For Al5BP3N3 (Cm), we look for the pressure that brings the lattice parameter b to 2.842 Å, within 0.030 Å. The runs are done with PET-OMat-S in UPET 0.3.1. Runs can only be done at 0, 3, 6 and 12 GPa. Nothing in between is available.

The first run, at 3 GPa, gives 3.353 Å.

The value so far is too high. Since pressure usually shortens the lattice parameters, the next run moves to 6 GPa, which gives 3.311 Å.

Not far enough yet, so the search moves on to 12 GPa, which gives 2.842 Å.

This lies within the tolerance, and the search ends.